# Matching a wanted effective hole mass within a set of crystals that contain aluminium

Among 9 crystals that contain aluminium, we look for one whose effective hole mass is 1.2 mₑ, to within 0.1 mₑ. Each candidate is calculated separately with PBEsol, using Quantum ESPRESSO 7.5.

Before starting, it helps to recall the minimum direct gap of the candidates, known from earlier calculations:

\begin{tabular}{lr}
\hline
candidate & minimum direct gap (eV) \\
\hline
YAl3N4 (C2/m) & 1.799 \\
NbAlO4 (P2\_12\_12) & 2.589 \\
Al2GaP3 (C222) & 1.494 \\
Sc2AlInN4 (R3m) & 1.530 \\
Sc3Al2GaN6 (Cm) & 2.802 \\
Sc2AlBiO6 (Cm) & 2.237 \\
Al2CO (R-3m) & 0.602 \\
Al4SbAs2P (Amm2) & 0.642 \\
Sc4Al3N7 (Cm) & 1.205 \\
\hline
\end{tabular}

To choose among the candidates, we use a trend seen in earlier results for crystals that contain aluminium: those with a larger minimum direct gap mostly show a larger effective hole mass.

Our starting candidate is Al4SbAs2P. Its effective hole mass turns out to be 0.2 mₑ.

That lies below the target, so we look for a larger minimum direct gap. The choice is NbAlO4, whose minimum direct gap is 2.589 eV, and the result is 1.5 mₑ.

A linear estimate gives a minimum direct gap of about 2.140 eV. Among the remaining candidates, Sc2AlBiO6 comes closest at 2.237 eV. It gives 1.2 mₑ.

This crystal is the one we were looking for, so the search ends here.